Sought is the pressure at which Ge3Te2Se (C2/m) has a band gap of 0.36 eV, within 0.01 eV. Calculations with HSE03 in VASP 6.6.1 are used. Prior to these calculations, the structures had been relaxed with r2SCAN. Calculations can be carried out only at 0, 1, 2, 3 and 4 GPa.

The calculation at 4 GPa yields 0.17 eV. The opening run at the outermost setting gave too low a value. The search was accordingly continued on the only side left, with 2 GPa, for which 0.30 eV was obtained. From a straight line through the last two results, the target is expected at about 1.1 GPa. The run at 1 GPa, the nearest possible, gives 0.36 eV. Since the target is reached within the tolerance, the search is complete.

A complete list of the runs, in chronological order, is given below.

| pressure (GPa) | band gap (eV) |
|---|---|
| 4 | 0.17 |
| 2 | 0.30 |
| 1 | 0.36 |